At which biaxial strain in the (0001) plane does the density of FePt (R-3m) come to 15.8 g/cm³, within 0.1 g/cm³? This was determined from MEAM calculations in LAMMPS 22 Jul 2025. Apart from -3, -2, -1 and 0 %, no settings are accessible to the runs.

The initial run was done at 0 % and yields 15.3 g/cm³.

The value so far is too low. Since stretching a crystal usually lowers its density, the next run uses −1 %, which gives 15.5 g/cm³.

Moving in the same direction, a run at −3 % was made, since the last step did not go far enough. It yields 15.8 g/cm³.

With this, the tolerance is satisfied and the search was stopped.